Target density in crystals of three elements: a candidate search

Which of 14 crystals of three elements has a density of 15.5 g/cm³, within 0.5 g/cm³? This was determined by calculating the density of one candidate at a time in VASP 6.6.1 with PBEsol. Values of mean atomic mass are known in advance for all candidates and are shown below.

| candidate | structure | mean atomic mass (u) |
|---|---|---|
| Hg2TeS | Cm | 140 |
| TaInO4 | P2/c | 60 |
| Al3GaSb4 | P3m1 | 80 |
| Li4BrN | R-3m | 20 |
| Lu2NiIr | Heusler | 150 |
| Mg10ZnPb | P-62m | 43 |
| TiSn3O8 | Pmmm | 44 |
| Ga3AsP2 | Cm | 58 |
| ScInN2 | P4/nmm | 47 |
| Nb2Mo3N5 | P-6m2 | 54 |
| Ta4WN5 | P-6m2 | 98 |
| GdMg2Pt9 | R-3m | 163 |
| TaNbMo2 | C2/m | 116 |
| NaLiS | P4/nmm | 21 |

For crystals of three elements, earlier results show that a higher mean atomic mass mostly goes with a higher density. This was used to guide the choice.

Nb2Mo3N5 was calculated first and gives 8.8 g/cm³.

As the result is below the target, Hg2TeS was chosen next for its higher mean atomic mass (140 u). This gives 7.8 g/cm³.

With Hg2TeS, the value moved away from the target, which the rule of thumb did not predict. Mean atomic mass therefore does not account for everything, and more candidates are tried. To bring the result up, GdMg2Pt9 was tried, having a higher mean atomic mass of 163 u. It gives 15.7 g/cm³.

This is therefore the crystal that was being looked for, with the target of 15.5 g/cm³ met within tolerance.